The question was at which biaxial strain in the (110) plane the minimum direct gap of SiGe (zinc blende) reaches 1.332 eV, within 0.020 eV. We answered it with WC calculations in GPAW. Runs were only possible at -1.6, -0.8, 0, +0.8 and +1.6 %.

At -1.6 %, the first calculation gave 1.623 eV.

After the first run at the end of the range gave too high a value, the only settings left were on one side of it. We ran 0 % next. The result was 1.549 eV.

This moved toward the target without reaching it, so we continued to +0.8 %. The result was 1.345 eV.

This was close enough to 1.332 eV, which ended the search after three runs.

The table below lists every run in the order it was carried out.

```
strain (%)  minimum direct gap (eV)
-1.6                          1.623
0                             1.549
0.8                           1.345
```